Share of Ge replaced by Si as a means to set the mean nearest-neighbour distance of NiPd2PtGe4 (Pm)

The question is at which share of Ge replaced by Si the mean nearest-neighbour distance of NiPd2PtGe4 (Pm) reaches 2.437 Å, within 0.003 Å. Calculations with PET-OMat-S in UPET answer it. Values can be obtained at 0, 25, 50, 75 and 100 %, but not in between.

The first setting is 25 %. It gives 2.444 Å. This lies above the target. To find the direction, a second run is made at 0 %. The result is 2.473 Å. Moving this way made the value worse. So 75 %, on the other side, is tried next. It gives 2.409 Å. A straight line through the last two points crosses the target at about 42 %. The run at 50 %, the nearest setting, gives 2.436 Å. With 2.436 Å at 50 %, the target of 2.437 Å is reached.